**Screening crystals of space group I4/mmm for a required longitudinal speed of sound**

The task is to find which of 11 crystals of space group I4/mmm has a longitudinal speed of sound of 5.5 km/s, within 0.1 km/s. The longitudinal speed of sound is computed with PBEsol in the unnamed plane-wave code, one candidate at a time. Previous calculations provide the mean nearest-neighbour distance for every candidate:

| candidate | mean nearest-neighbour distance (Å) |
|---|---|
| Nb5W2 | 2.79 |
| Ti3C2N | 2.12 |
| LaScP | 2.88 |
| V8Au | 2.52 |
| ZrHf2TiN4 | 2.21 |
| Nb2Mo3 | 2.73 |
| V7Cu | 2.52 |
| InNiSn | 2.69 |
| V7Fe | 2.51 |
| ThRu2Ge2 | 2.60 |
| Nb8Ru | 2.77 |

Among crystals of space group I4/mmm, a larger mean nearest-neighbour distance has mostly gone with a lower longitudinal speed of sound in earlier results, and this guides which candidate to try next. We start with Nb2Mo3. It gives 6.1 km/s. That is above the target, so the next candidate should have a larger mean nearest-neighbour distance: Nb5W2, whose mean nearest-neighbour distance is 2.79 Å. It gives 5.0 km/s. A straight line through the last two results suggests a mean nearest-neighbour distance near 2.76 Å. Nb8Ru, at 2.77 Å, is the nearest remaining candidate and yields 5.5 km/s. This is close enough to the target, and the search among the candidates ends here after three runs.